Picking out one of the crystals that contain aluminium by its band gap

This search asks which of 13 crystals that contain aluminium reaches a band gap of 5.48 eV, within 0.20 eV. We use HSE06 in VASP 6.6.1 and calculate one candidate at a time. Keep in mind that a different method, r2SCAN, was used to relax the crystal structures before these calculations were done. The table below gives the known mean atomic mass of each candidate.

| candidate | structure | mean atomic mass (u) |
|---|---|---|
| AlAgS2 | R-3m | 49.74 |
| AlGa4In3As8 | Pm | 78.11 |
| AlIn2AsN4 | I-4 | 48.45 |
| AlAg2BS4 | I-4 | 47.72 |
| Zr2AlB6 | R-3m | 30.48 |
| Al8Pt5Ru3 | Pm-3m | 93.40 |
| Mg2Al3GaO8 | R-3m | 23.38 |
| AlN | P4_2/mnm | 20.49 |
| Al3GaSbAs3 | Pm | 62.15 |
| KAlO2 | P4_12_12 | 24.52 |
| Al2GaIn5Sb2N6 | Pm | 64.08 |
| AlGaInN3 | P3m1 | 42.26 |
| LaAl2BiO6 | P4/mmm | 49.78 |

To choose among the candidates, we relied on a trend seen in earlier results for crystals that contain aluminium: a higher mean atomic mass mostly goes with a smaller band gap.

The first candidate is AlAgS2, and its band gap comes out as 2.64 eV. That lies below the target, so we move to Mg2Al3GaO8, which has a lower mean atomic mass of 23.38 u. The calculation gives 6.36 eV. A straight line through the last two results puts the target at a mean atomic mass of about 29.62 u. Of the candidates left, Zr2AlB6 comes nearest, with 30.48 u, and it gives 0.00 eV. A linear estimate from the last two results points to a mean atomic mass of roughly 24.36 u. Among the crystals not yet calculated, KAlO2 is nearest at 24.52 u, and we obtain 5.57 eV. This crystal is therefore the one we set out to find, with 5.48 eV as the target, and no further candidates needed checking.